**Finding the share of Ge replaced by Si that gives Ge (diamond) a target mean nearest-neighbour distance**

Here the goal is a mean nearest-neighbour distance of 2.41 Å for Ge (diamond), to within 0.01 Å, by adjusting the share of Ge replaced by Si. I did the calculations with PBEsol in the unnamed plane-wave code. Runs are only possible at 0, 37.5, 62.5, 87.5 and 100 %, so I'll stick to those.

My first run was at 100 %, which gives 2.35 Å. A run at one limit of the range gave a value that is too low. The search can only move inward from there. Next comes 62.5 %, with a result of 2.37 Å.

That step went the right way but not far enough, so I went further, to 37.5 %. It gives 2.41 Å. That meets the target within the tolerance, after three runs.